### Ionisation energy among films with (11-20) faces

Here the candidates are 8 films with (11-20) faces, and the target is an ionisation energy of 5.6 eV within 0.1 eV. We compute it with HSE06 in the unnamed code for one crystal at a time. The structures used here were not relaxed with the same method: they had been relaxed with LDA beforehand. Before starting, it helps to collect what earlier calculations tell us about the band gap of each candidate:

```
candidate        crystal structure                    film  band gap (eV)
Si2Ge3Sn(11-20)               P3m1         8.0 Å, H-capped           1.75
ScInO3(11-20)                  R-3                  10.7 Å           3.91
In2S3(11-20)                   R-3                   9.7 Å           2.19
Ga2SbP(11-20)                    –   8 Å, P at the surface           1.93
GaSb(11-20)                      –  8 Å, Sb at the surface           1.45
Ga2SbAs(11-20)                   –  8 Å, As at the surface           1.76
Zn2AsBr(11-20)                 R3m                  10.1 Å           1.68
MgSnN2(11-20)                  R3m                  10.1 Å           1.19
```

Among films with (11-20) faces, a larger band gap has so far mostly gone with a higher ionisation energy. This guides the choice of the next candidate. The first candidate is GaSb(11-20), and its ionisation energy comes out as 5.1 eV. With the value too low, the next choice is Ga2SbP(11-20), which has a larger band gap of 1.93 eV and gives 5.6 eV. So this is the crystal we were looking for.